This search looks among 9 crystals of space group P-6 that contain selenium for a formation energy of -0.597 eV/atom within 0.040 eV/atom. Candidates are taken one by one, and each is calculated with PET-OMat-S in UPET.

The mean nearest-neighbour distance of each candidate is known from earlier calculations and is listed in the table below.

\begin{tabular}{lr}
\hline
candidate & mean nearest-neighbour distance (Å) \\
\hline
CdW6SnSe6 & 2.73 \\
CaZnGeSe3 & 2.69 \\
CaHgGeSe3 & 2.64 \\
Y3AgTeSeS3 & 2.58 \\
CdW6PbSe6 & 2.75 \\
CaCuGeSe3 & 2.57 \\
Ca2Hg2SeC & 2.81 \\
Ba2CuSe3 & 2.62 \\
CaCdGeSe3 & 2.73 \\
\hline
\end{tabular}

For crystals of space group P-6 that contain selenium, earlier results suggest that the formation energy is mostly higher where the mean nearest-neighbour distance is larger. We use this as a guide. The first candidate is CdW6SnSe6, and its formation energy comes out as -0.149 eV/atom. Since the result is above the target, the next candidate should have a smaller mean nearest-neighbour distance. We choose CaHgGeSe3 (2.64 Å), which gives -0.587 eV/atom. The result is within the tolerance, so this is the crystal we were looking for.